Crystals of three elements: selection by mean nearest-neighbour distance

Which of 13 crystals of three elements has a mean nearest-neighbour distance of 2.49 Å within 0.03 Å? Candidates calculated in turn with r2SCAN using the unnamed plane-wave code.

Table of candidates with mean atomic mass, known in advance:

```
candidate         mean atomic mass (u)
VMnZn (Ama2)                        57
Ti2CuS4 (spinel)                    41
ZrNbSi2 (R-3m)                      60
Cd3SeS2 (P3m1)                      80
ZnSnS2 (P-4m2)                      62
WMoC (R3m)                          97
Fe2CoPb (F-43m)                     94
NbAsSe4 (Cmmm)                      81
TiSi2O6 (C222)                      22
ZrCuF6 (Fm-3m)                      34
AlIn3N4 (Pm)                        53
TiNbRu2 (P4/mmm)                    86
Y2Ni2Ge (Immm)                      74
```

Among crystals of three elements, those with a higher mean atomic mass have mostly had a larger mean nearest-neighbour distance in earlier results, so the search uses mean atomic mass as a guide. First candidate: ZrCuF6. Mean nearest-neighbour distance: 2.00 Å. This is too low, so the next candidate has a higher mean atomic mass: Y2Ni2Ge, with 74 u. It gives 2.64 Å. Linear estimate: mean atomic mass about 65 u. Closest remaining candidate ZnSnS2 (62 u): 2.47 Å. ZnSnS2: 2.47 Å. Meets 2.49 Å. Done after three runs.